This search asks which biaxial strain in the (100) plane gives BiSBr (Pnma) a volume per atom of 28.690 Å³, with a tolerance of 0.090 Å³. The answer comes from a series of calculations with PBE+D3 in SIESTA. Only -3, -1.5, 0, +1.5 and +3 % are available as settings for the runs, and any answer must be chosen from among them.

To get started, we calculate at 0 % and obtain 27.809 Å³.

Because the current value is too low, we need to push it the other way. Here a basic physical fact helps: stretching a crystal usually gives it more volume. Following it, we choose +1.5 % and obtain 28.251 Å³.

From a linear estimate based on the latest two runs, the target should be reached at about +3.0 %. We choose +3 % as the nearest setting and obtain 28.672 Å³.

The result lies within the tolerance, which means the search is finished. Reaching 28.690 Å³ took three runs.